Which of 12 crystals of space group P4/mmm that contain nickel has a density of states near the Fermi level of 0.50 states/eV per atom, within 0.03 states/eV per atom? We calculate the density of states near the Fermi level one candidate at a time with r2SCAN+rVV10 in the unnamed code.

The table below lists the mean atomic mass of each candidate, which is already known:

\begin{tabular}{lr}
\hline
candidate & mean atomic mass (u) \\
\hline
Al3NiRu2 & 57.0 \\
AlNi2Cu & 52.0 \\
Ti3Ni2Mo & 59.5 \\
NiIrSn4 & 121.0 \\
ZnNiCu2 & 62.8 \\
Al3NiCu2 & 44.5 \\
Al3NiAg2 & 59.2 \\
In2Ni & 96.1 \\
InNiCu2 & 75.2 \\
GaNi5P & 56.3 \\
NiPt & 126.9 \\
Al4Ni3Ru & 48.1 \\
\hline
\end{tabular}

Earlier results for crystals of space group P4/mmm that contain nickel show that those with a higher mean atomic mass mostly have a higher density of states near the Fermi level. This guides the choice of candidates. The calculation for GaNi5P, the first candidate, yields a density of states near the Fermi level of 0.17 states/eV per atom. Since the value is below the target, we turn to In2Ni, with a higher mean atomic mass of 96.1 u. It returns 0.48 states/eV per atom. This is within the tolerance, so this crystal is the one sought.